**Searching crystals that contain sulfur for a target minimum direct gap**

We search 9 crystals that contain sulfur for a minimum direct gap of 2.2 eV, allowing 0.1 eV. One candidate at a time is calculated with BLYP in Quantum ESPRESSO 7.5. All calculations start from structures that had been relaxed with PBEsol. Each candidate comes with its mean atomic mass, which is already known:

| candidate | structure | mean atomic mass (u) |
|---|---|---|
| Rb2Ni3S4 | Fmmm | 52.81 |
| Pb4SeS3 | Pm-3m | 125.49 |
| In2CdS4 | spinel | 67.18 |
| Rb2PtS2 | Immm | 86.03 |
| MgS | P6_3mc | 28.18 |
| BiSbTe2S | Pm | 123.60 |
| KLiH2S2 | P-4m2 | 18.70 |
| ZnS | wurtzite | 48.72 |
| Mg4TeSeS2 | P3m1 | 45.99 |

The choice of candidate rests on a trend from earlier results for crystals that contain sulfur. Those with a higher mean atomic mass mostly show a smaller minimum direct gap.

We start with Rb2Ni3S4 and obtain 1.0 eV.

This is too low, so the next candidate has a lower mean atomic mass: KLiH2S2, at 18.70 u. It gives 3.2 eV.

A straight line through the last two results puts the target at a mean atomic mass of about 34.20 u. Of the remaining candidates, MgS comes nearest, at 28.18 u, and gives 3.6 eV.

The step to MgS went the wrong way, contrary to the rule of thumb. The mean atomic mass is only part of the picture. Since the result is above the target, the next candidate has a higher mean atomic mass. The choice is ZnS (48.72 u), which gives 2.2 eV.

ZnS meets the target with 2.2 eV.